We calculate the bulk modulus of 8 crystals of the NiAs type that contain sulfur one by one with PBEsol in VASP until one lands within 3.0 GPa of 81.3 GPa. Earlier calculations supply the volume per atom for every candidate. The table collects these values.

```
candidate  volume per atom (Å³)
TiS                       14.29
MgS                       17.44
ScS                       17.41
ZrS                       17.12
ZnS                       16.03
NbS                       15.10
NiS                       12.74
CdS                       20.08
```

For crystals of the NiAs type that contain sulfur, earlier results link a larger volume per atom to a lower bulk modulus in most cases, and the search follows this trend. First, ZrS yields 153.6 GPa. That is too high, so the next candidate has a larger volume per atom: CdS, at 20.08 Å³. It gives 82.4 GPa. With 82.4 GPa, CdS satisfies the target of 81.3 GPa. We stop after two runs.